This search looks among 11 crystals of space group P1 for one with a band gap of 4.565 eV, within 0.200 eV. Candidates are calculated one by one with PBEsol in VASP 6.6.1.

The table below shows the mean nearest-neighbour distance for each candidate. The values come from earlier calculations.

```
candidate     mean nearest-neighbour distance (Å)
AlGaIn4P6                                  2.4370
Na6B2Se5S                                  2.3454
Mg2AsP7                                    2.2790
YSc2AlN4                                   2.1204
Al2Ga3InN6                                 1.9240
KBa2Na3Sn2O8                               2.2309
HfSiCO6                                    1.5229
In2CdSnAs3P                                2.5768
MgZn3Cl8                                   2.2699
Ga6As3PN2                                  2.1206
AlGa10SbP12                                2.3531
```

We choose candidates using a trend in earlier results for crystals of space group P1. In these, the band gap is mostly smaller when the mean nearest-neighbour distance is larger. The search begins with Mg2AsP7. Its band gap is 0.254 eV. Too low. A crystal with a smaller mean nearest-neighbour distance is next. Al2Ga3InN6 has 1.9240 Å and gives 2.027 eV. Since the value is too low, we move to a smaller mean nearest-neighbour distance. The candidate is HfSiCO6 (1.5229 Å), which gives 4.657 eV. The result is close enough to the target of 4.565 eV. This crystal is the answer, found after three runs.